The question is which of 13 films that contain hafnium has a density of states near the Fermi level of 0.492 states/eV per atom, within 0.030 states/eV per atom. I calculated the density of states near the Fermi level for one candidate at a time, with PBEsol in VASP 6.6.1. From earlier calculations we have the mean nearest-neighbour distance for each candidate:

```
candidate,crystal structure,film,mean nearest-neighbour distance (Å)
HfTiSi2(010),Pmn2_1,19.9 Å,2.4970
ZrHf3Al4(110),–,"12 Å, Zr at the surface",2.7219
Hf4CdPt(100),C2/m,11.3 Å,2.7972
Zr2HfN3(10-10),P-3m1,8.3 Å,2.1397
HfBeCo2(110),–,"9 Å, Be at the surface",2.3098
HfPtSi2(010),Pmn2_1,11.4 Å,2.4970
HfTa2Si6(001),C222,6.6 Å,2.5782
Hf4CN(010),Cmmm,15.1 Å,2.2171
HfTa4C5(100),C2/m,9.1 Å,2.1065
Hf3C2N(001),I4/mmm,20.6 Å,2.2385
Sc2Hf3Ni5Si5(110),–,"10 Å, Sc at the surface",2.3919
HfIr3(111),–,"9 Å, Hf at the surface",2.7149
HfVIr6(111),–,"9 Å, V at the surface",2.6039
```

For films that contain hafnium, earlier results link the two properties. Those with a larger mean nearest-neighbour distance mostly have a higher density of states near the Fermi level. I picked candidates on that basis.

HfIr3(111) came first. Its density of states near the Fermi level is 1.073 states/eV per atom. That is too high. So the next candidate has a smaller mean nearest-neighbour distance: HfBeCo2(110), at 2.3098 Å. It gives 0.701 states/eV per atom. The result is above the target. I moved to a crystal with a smaller mean nearest-neighbour distance, Zr2HfN3(10-10) with 2.1397 Å. It comes out at 0.500 states/eV per atom. So this is the crystal that meets 0.492 states/eV per atom.